# Matching a target formation energy within crystals that contain zirconium

Question: which of 10 crystals that contain zirconium reaches a formation energy of -3.5515 eV/atom, within 0.1000 eV/atom? I answer it one calculation at a time, with PBEsol in VASP 6.6.1.

The mean nearest-neighbour distance of every candidate is already known from earlier calculations. I list them here.

```
candidate,mean nearest-neighbour distance (Å)
ErZrHf2 (Pmm2),3.132
ZrSi2GeS8 (I-4),2.222
ZrTaPd2Si4 (Pm),2.510
Sr2ZrGeO6 (Fm-3m),2.093
ZrVWC3 (P3m1),2.161
ZrHfO4 (I4_1/a),2.060
Ca2ZrHfO6 (I4/m),2.135
ZrTi2MoN4 (R3m),2.137
ZrWC (P3m1),2.180
ZrZn4Bi2P2 (P4/mmm),2.522
```

For crystals that contain zirconium, I know from earlier results that the formation energy is mostly higher when the mean nearest-neighbour distance is larger. I pick candidates accordingly.

I start with ZrVWC3. Its formation energy comes out at -0.4192 eV/atom. That is above the target. Next is ZrHfO4, with a smaller mean nearest-neighbour distance of 2.060 Å. Result: -3.5920 eV/atom. This crystal fits, which ends the search.